Finding a crystal with a target density of states near the Fermi level among films that contain tantalum

Which of 11 films that contain tantalum reaches a density of states near the Fermi level of 0.65 states/eV per atom within 0.03 states/eV per atom? I address this with PBE calculations in Quantum ESPRESSO 7.5, one candidate after another. I start from the mean nearest-neighbour distance values of the candidates, known from earlier calculations and collected in the following table.

\begin{tabular}{lrrr}
\hline
candidate & crystal structure & film & mean nearest-neighbour distance (Å) \\
\hline
HfTaWSi6(001) & – & 13 Å, Hf at the surface & 2.58 \\
Ta2WMo2(100) & C2/m & 19.6 Å & 2.70 \\
ZrTa2C3(010) & Immm & 4.6 Å & 2.18 \\
Zr2TaN3(10-10) & – & 8 Å, Ta at the surface & 2.20 \\
Ta2CoMo(110) & Heusler & 8.9 Å & 2.63 \\
TaNbC2(11-20) & P-6m2 & 9.3 Å & 2.16 \\
TaNbRu2(110) & P4/mmm & 8.7 Å & 2.65 \\
TaW2Mo2(110) & I4/mmm & 9.0 Å & 2.67 \\
TaCo3(0001) & R-3m & 16.7 Å & 2.49 \\
Hf2Ta3C5(110) & I4/mmm & 4.5 Å & 2.19 \\
TaWMo2(010) & – & 9 Å, W at the surface & 2.72 \\
\hline
\end{tabular}

For films that contain tantalum, earlier results indicate that the density of states near the Fermi level is mostly higher where the mean nearest-neighbour distance is larger. This guides my choice.

I begin with TaWMo2(010) and find a density of states near the Fermi level of 0.76 states/eV per atom.

Since the value is too high, the next candidate should have a smaller mean nearest-neighbour distance. I take Ta2CoMo(110) (2.63 Å), which yields 0.85 states/eV per atom.

Against expectation, Ta2CoMo(110) moves the result away from the target. The mean nearest-neighbour distance clearly does not tell the whole story. With the result above the target, I move to TaCo3(0001), whose mean nearest-neighbour distance of 2.49 Å is smaller. The calculation gives 1.28 states/eV per atom.

TaCo3(0001) does not follow the rule of thumb, indicating that factors other than the mean nearest-neighbour distance also count. Since the value is too high, the next candidate should have a smaller mean nearest-neighbour distance. I take TaNbC2(11-20) (2.16 Å), which yields 0.66 states/eV per atom.

I therefore take this crystal as the one I was looking for, since its result meets the target within the tolerance. In total I made four runs.